The aim here is to find the share of Sn replaced by Ge at which the formation energy of SrCaSn (Pnma) reaches −0.797 eV/atom, within 0.002 eV/atom. The calculations use vdW-DF-C09 in SIESTA 5.4.2. Calculations were possible only at 0, 25, 50, 75 and 100 %.

The first run, at 100 %, gives −0.765 eV/atom.

With the first run at an extreme setting and its value too high, every remaining setting lies on one side of it. Of these, we take 50 % next, and it gives −0.781 eV/atom.

The step helped but fell short, so we push on to 25 %. The result is −0.796 eV/atom.

With this result inside the tolerance, we can stop the search.